The question is which strain along [11-20] under uniaxial stress brings the density of HfTe2 (CdI2 type) to 8.10 g/cm³, with a tolerance of 0.01 g/cm³. It is answered with rev-vdW-DF2 calculations in VASP. No runs can be made at settings other than -1.6, -0.8, 0, +0.8 and +1.6 %.

Starting at 0 %, the result is 8.06 g/cm³.

The next run uses −1.6 % and gives 8.14 g/cm³. It was chosen because the value so far is too low and stretching a crystal usually lowers its density.

A linear estimate based on the last two runs gives roughly −0.80 %. The next run uses −0.8 %, nearest to that, and yields 8.10 g/cm³.

The result lies close enough to the target of 8.10 g/cm³, so no further run is needed.